Calculations with PBEsol in VASP serve to establish the strain along [111] under uniaxial stress at which Sn (diamond) attains a density of 5.597 g/cm³, within 0.006 g/cm³. The available runs are restricted to the settings -1.5, 0, +1.5 and +3 %.

Starting at +3 %, the calculation returns 5.551 g/cm³. As the current value is too low and stretching a crystal usually lowers its density, the search moves to +1.5 %. The result there is 5.598 g/cm³. The value is within the tolerance of the target, so the search stops here, after two runs in total.